### Band gap across crystals of three elements: looking for a match to the target

Using HSE06@PBE in GPAW, the band gap was calculated for one candidate at a time, to find which of 11 crystals of three elements reaches 1.08 eV, within 0.20 eV. The crystal structures were relaxed beforehand with LDA, a different method from the one used for the values here.

For each candidate the mean atomic mass is already known. It is listed here.

| candidate | structure | mean atomic mass (u) |
|---|---|---|
| Li7TaO6 | R3 | 23 |
| GeSnN2 | Ima2 | 55 |
| Na2Zn3Te4 | P-43m | 84 |
| CdPbS2 | P3m1 | 96 |
| HfSi7C8 | P3m1 | 29 |
| Ga3InAs4 | P-4m2 | 78 |
| Li2ICl | R-3m | 44 |
| Zn3SeS2 | Cc | 57 |
| Ta3Al3N8 | P-6 | 53 |
| Al3Sb2As | Imm2 | 67 |
| YClO | P4/nmm | 47 |

The choice is guided by earlier results for crystals of three elements. In these, crystals with a higher mean atomic mass mostly have a smaller band gap. First in line is Li2ICl. Its band gap is 4.27 eV. Too high, so we looked for a higher mean atomic mass. The choice is Ga3InAs4, whose mean atomic mass is 78 u, and the result is 1.07 eV. This crystal meets the target of 1.08 eV and is the one we wanted. The search took two runs.